A search among crystals of the CsCl type for a given lattice parameter a

Which of 8 crystals of the CsCl type has a lattice parameter a of 3.71 Å, within 0.03 Å? To find out, we calculate the lattice parameter a of one candidate after another with r2SCAN in GPAW 26.7.0.

The following table lists the candidates together with their known mean atomic mass.

```
candidate	mean atomic mass (u)
SrHg	144.11
YAu	142.94
TiAg	77.87
GaRh	86.32
CsAu	164.94
YHg	144.75
LuMg	99.64
InSb	118.29
```

Since earlier results for crystals of the CsCl type show that a higher mean atomic mass mostly goes with a larger lattice parameter a, the mean atomic mass serves as a guide in this search.

A first calculation, for CsAu, yields 4.28 Å.

That is above the target, so we choose InSb, whose mean atomic mass of 118.29 u is lower. It gives 3.77 Å.

This is too high, so a crystal with a lower mean atomic mass is next: GaRh, whose mean atomic mass is 86.32 u. It gives 3.01 Å.

Since the value is too low, the next candidate is LuMg, with a higher mean atomic mass of 99.64 u. Its result is 3.71 Å.

This is within the tolerance: LuMg has a value of 3.71 Å.